### Search over strain along [010] under uniaxial stress for a target volume per atom of Al2CuS2O2 (Imma)

At which strain along [010] under uniaxial stress does the volume per atom of Al2CuS2O2 (Imma) reach 12.975 Å³, within 0.006 Å³? Calculations with PBEsol in VASP are used to find it. The choice of setting is restricted to 0, +0.5, +1 and +1.5 %.

The first run, at 0 %, gives 12.889 Å³. The result so far is too low, and stretching a crystal usually gives it more volume. This points to +1 %. Result: 12.973 Å³. That meets the target of 12.975 Å³. Search complete.